The task is to find, among 13 crystals of space group Immm, one with a mean nearest-neighbour distance within 0.03 Å of 1.81 Å. Each candidate requires a separate PBEsol calculation in Quantum ESPRESSO. Values of mean atomic mass, already known for all candidates, are as follows.

| candidate | mean atomic mass (u) |
|---|---|
| K2PdS2 | 50 |
| Co2NiCu2 | 61 |
| Mg4CdO5 | 29 |
| YAl2N3 | 31 |
| RbO | 51 |
| Ge3PbO8 | 46 |
| ZrNb4N5 | 53 |
| Ca2MgS3 | 33 |
| Nb3WO8 | 49 |
| ScIn2N3 | 53 |
| Mg3Mn4O7 | 29 |
| Ge3SnO8 | 39 |
| Si3SnO8 | 28 |

The choice is guided by earlier results for crystals of space group Immm, in which a higher mean atomic mass was mostly accompanied by a larger mean nearest-neighbour distance.

K2PdS2 is calculated first. Its mean nearest-neighbour distance is 2.70 Å. The value is above the target, which calls for a lower mean atomic mass. Si3SnO8, at 28 u, gives 1.80 Å. This is the crystal sought. The search is complete after two runs.